This search concerns HfTiO4 (Cmmm). We want the biaxial strain in the (001) plane at which its in-plane stress is −3.28 GPa, within 0.60 GPa. All runs use PBEsol in GPAW. The available settings are -1.6, -0.8, +0.8 and +1.6 %. No other values can be used.

The first run is at +0.8 %. It gives 2.98 GPa.
So far the result is too high. We use a known fact here: more stretching needs more tensile stress. This points to −0.8 %, which gives −3.13 GPa.
The result is within the tolerance. The search is done.